**How the biaxial strain in the (0001) plane can be chosen to give CoCu (NiAs type) a set density**

We now ask at which biaxial strain in the (0001) plane the density of CoCu (NiAs type) reaches 8.763 g/cm³, to within 0.009 g/cm³, and we answer this with calculations using MACE-MPA-0 in MACE. We should keep in mind that runs are possible only at 0, +0.5, +1 and +1.5 %.

Starting at 0 %, we obtain 8.895 g/cm³. We know that stretching a crystal usually lowers its density. With the current value too high, this points us toward +1 %, and the run there gives 8.768 g/cm³. With 8.768 g/cm³ at +1 %, the target of 8.763 g/cm³ is reached, and the search ends after two runs.